### Finding the share of Sr replaced by Ba that gives Sr4CaO5 (I4/m) a chosen band gap

The share of Sr replaced by Ba is varied for Sr4CaO5 (I4/m). The aim is a band gap of 3.24 eV, with a tolerance of 0.07 eV. The unnamed code computes each run with HSEsol+SOC. The search is limited to the settings 0, 25, 50, 75 and 100 %.

The first run is at 0 %. It gives 4.75 eV. An extreme setting was tried first. The value there is too high. Only one direction is left open. Setting 25 % is run next. It yields 3.89 eV. A straight line through the last two runs reaches the target at about 44 %. The nearest available setting is 50 %. It gives 3.66 eV. The linear estimate from the last two runs is about 96 %. We run the nearest setting, 100 %. The result is 3.29 eV. The target of 3.24 eV is met within the tolerance. The search stops here.